## Finding a given shear modulus within crystals of three elements

Among 9 crystals of three elements, one with a shear modulus of 49.87 GPa, within 0.50 GPa, is sought. Each candidate gets a separate CHGNet 0.3.0+D3(BJ) calculation in the chgnet package.

The table lists the mean nearest-neighbour distance for each candidate, taken from earlier calculations.

```
candidate        mean nearest-neighbour distance (Å)
Zn2SeS (R3m)                                    2.36
HfWO5 (Cc)                                      1.89
BiIO (P4/nmm)                                   2.68
Cd4TeS3 (P-43m)                                 2.59
BiBrO (P4/nmm)                                  2.61
Hg2SeS (R3m)                                    2.59
Cd4Te3S (P-43m)                                 2.66
Al2SeS (P-3m1)                                  2.38
Mg2SeS (R3m)                                    2.46
```

The choice draws on earlier results for crystals of three elements: there, a larger mean nearest-neighbour distance usually comes with a lower shear modulus.

The first run, on Al2SeS, yields 16.79 GPa.

Since the result lies below the target, HfWO5 comes next, with a smaller mean nearest-neighbour distance of 1.89 Å. Its value is 50.04 GPa.

That matches the target of 49.87 GPa, so this is the crystal sought. The search ends after two runs.